# Search over biaxial strain in the (100) plane for a target mean nearest-neighbour distance in SiGe (Amm2)

At which biaxial strain in the (100) plane does the mean nearest-neighbour distance of SiGe (Amm2) come to 2.411 Å, within 0.002 Å? Calculations with PET-MAD-S 1.6 in UPET are used to answer this. The available settings were limited to -1.2, 0, +1.2 and +2.4 %.

At 0 %, the first run yields 2.381 Å.

With the value too low, the choice of the next setting follows from the fact that stretching a crystal usually moves its atoms apart. It is +2.4 %, with a result of 2.410 Å.

This is within the tolerance, and the search ends after two runs.